This part of the report searches 8 crystals of space group Pmmm for one with a formation energy of −0.7904 eV/atom, within 0.0300 eV/atom, and the formation energy of each candidate is calculated in turn with MS2 in VASP 6.6.1. The following table summarises the mean nearest-neighbour distance of each candidate as known from earlier calculations.

| candidate | mean nearest-neighbour distance (Å) |
|---|---|
| Ta3W5 | 2.743 |
| Mg3SnTe2Se2 | 2.861 |
| Ta3Mo5 | 2.741 |
| Ta3Nb5 | 2.844 |
| Mg3HgTe2Se2 | 2.821 |
| CsSnIBrCl | 3.126 |
| Mg3PtTe2Se2 | 2.738 |
| Mg3CdTe2Se2 | 2.846 |

Among crystals of space group Pmmm, previous results suggest that when the mean nearest-neighbour distance is larger, the formation energy is mostly lower, so this relation was used to select candidates.

The first calculation was done for Ta3W5, and the result is −0.0736 eV/atom. Because the last result is too high, Mg3SnTe2Se2 was taken next, as its mean nearest-neighbour distance of 2.861 Å is larger, and the calculation gives −0.8367 eV/atom. From a linear estimate based on the last two results, the target lies at a mean nearest-neighbour distance of about 2.854 Å. I therefore chose Mg3CdTe2Se2, the nearest remaining candidate with 2.846 Å, which gives −0.8694 eV/atom. The value for Mg3CdTe2Se2 moved away from the target instead of toward it, so the mean nearest-neighbour distance is not the whole story, and further candidates were tried. Since the result is too low, I chose a crystal with a smaller mean nearest-neighbour distance next, namely Mg3HgTe2Se2 (2.821 Å), and it gives −0.7699 eV/atom. As this falls within the allowed deviation from −0.7904 eV/atom, this crystal is the one that was sought, and the search stopped here.